# Matching a wanted minimum direct gap within crystals of space group P-6m2

I wanted to find, among 12 crystals of space group P-6m2, one with a minimum direct gap of 4.4 eV give or take 0.1 eV. Each candidate was calculated in turn with r2SCAN in the unnamed code.

I started from the mean atomic mass, which is known for all candidates:

```
candidate,mean atomic mass (u)
AlGaIn2O6,42.2
ZnCdO2,52.4
Mg2BrCl3,39.1
TiSiO4,23.3
Al2GaInN4,36.8
LaScO3,46.4
Mg4Se3S,45.8
RbPb2AsBr2,122.4
La2BeSb2Se,101.6
Lu2GaInO6,63.0
Ca3HfAs2C,65.8
YAlN2,36.0
```

Among crystals of space group P-6m2, a higher mean atomic mass has mostly gone with a smaller minimum direct gap in earlier results. I relied on that when picking candidates.

I started with Lu2GaInO6, which gives 2.8 eV. The value is too low, so TiSiO4 is tried next for its lower mean atomic mass of 23.3 u. It gives 4.4 eV. So this crystal is the answer, after two runs.